The thickness of a film with (100) faces is varied until the work function of La2AlGa3Ni2 (Cmmm) lies within 0.02 eV of 3.82 eV. The work function is obtained with PBE in the unnamed code. Only the settings 4.2, 6.4, 8.5 and 10.6 Å are available for calculation.

The first run, at 6.4 Å, gives 3.64 eV. The result is below the target. A second run at 8.5 Å is needed to find the direction. It gives 3.73 eV.

The last step moved toward the target without reaching it. Going further, the run at 10.6 Å gives 3.81 eV. The target is met within the tolerance. The search ends with this run.